Screening crystals that contain hafnium for a target density

The target was a density of 8.863 g/cm³, within 0.200 g/cm³, and the candidates were 9 crystals that contain hafnium. I calculated them one at a time with r2SCAN in VASP 6.6.1.

Each candidate's mean atomic mass was known in advance and is given here.

```
candidate	structure	mean atomic mass (u)
HfInN2	P4/mmm	80.33
HfTi3C2N2	Pmmm	46.77
HfTaVC2	R3m	86.88
HfGeN2O	Cc	59.03
Hf3Nb2C2N3	Imm2	78.73
Hf8C3N3	Cm	107.57
ZrHfGe2O6	Pmm2	51.10
HfNb3O8	Immm	48.77
HfFeNiSi2	Cccm	69.84
```

For crystals that contain hafnium, a higher mean atomic mass had mostly gone with a higher density in earlier results. I chose candidates with that in mind.

The first candidate was ZrHfGe2O6, and its density came out as 6.152 g/cm³.

Since the value was too low, I went for HfFeNiSi2, with a higher mean atomic mass of 69.84 u. It came out at 8.730 g/cm³.

That matched the target of 8.863 g/cm³ within the tolerance, which made this crystal the answer.